Sought: the pressure at which Pt3Sn (Cu3Au type) has a volume per atom of 16.14 Å³, within 0.03 Å³. Calculations with MACE-MPA-0 in MACE. Calculations can be run at 0, 2.5, 5 and 7.5 GPa and at no other settings.

Starting at 0 GPa, the result is 16.71 Å³.

The result is too high, and pressure lowers the volume per atom. The search therefore continues with 2.5 GPa, giving 16.51 Å³.

The last two runs, joined by a straight line, put the target near 7.1 GPa. At 7.5 GPa, the closest setting available: 16.14 Å³.

That matches 16.14 Å³ within tolerance, and the search stops here, after three runs.

The runs described above, in order:

```
pressure (GPa)  volume per atom (Å³)
0                              16.71
2.5                            16.51
7.5                            16.14
```